Worked solution: matching the volume per atom of Si3GeO8 (C2/m) by choice of biaxial strain in the (010) plane

The task is to find the biaxial strain in the (010) plane that brings the volume per atom of Si3GeO8 (C2/m) to 8.25 Å³ within 0.01 Å³. I use PET-MAD-S 1.6 in UPET for each run. For the calculations, I am limited to 0, +0.75, +1.5 and +2.25 %.

Starting at 0 %, I get 8.16 Å³. So far the value is too low. From physics, stretching a crystal usually gives it more volume. I therefore continue with +0.75 %, and the result is 8.25 Å³. This is within the tolerance, so the search ends here after two runs.